A screen of crystals of space group P3m1 that contain nitrogen for a chosen minimum direct gap

We search 14 crystals of space group P3m1 that contain nitrogen for a minimum direct gap of 1.83 eV, within 0.10 eV, and calculate the minimum direct gap for one candidate at a time with HSE06 in VASP. Before these calculations, we relax the crystal structures with PBE. Each candidate comes with a known mean atomic mass, listed in the table below.

| candidate | mean atomic mass (u) |
|---|---|
| ScGaIn2N4 | 50.0 |
| ZnIn6GeN8 | 58.7 |
| AlGaInN3 | 42.3 |
| TiHgN2 | 69.1 |
| Ga2InB3N6 | 30.9 |
| AlBPN | 20.7 |
| ScAlGa2N4 | 33.4 |
| Al2GaBN4 | 23.8 |
| AlB3N4 | 14.4 |
| AlGa2N3 | 34.7 |
| ScGa2B3N6 | 25.1 |
| YGaBN3 | 35.2 |
| Y2Al5BN8 | 27.2 |
| YGa2B3N6 | 28.7 |

To choose the next candidate, I rely on earlier results for crystals of space group P3m1 that contain nitrogen: those with a higher mean atomic mass mostly have a smaller minimum direct gap.

The search opens with YGaBN3, which gives 2.26 eV. With the result above the target, we turn to a higher mean atomic mass. The candidate AlGaInN3 has a mean atomic mass of 42.3 u and gives 1.85 eV. This ends the search: AlGaInN3 gives 1.85 eV, close enough to the target, after two runs.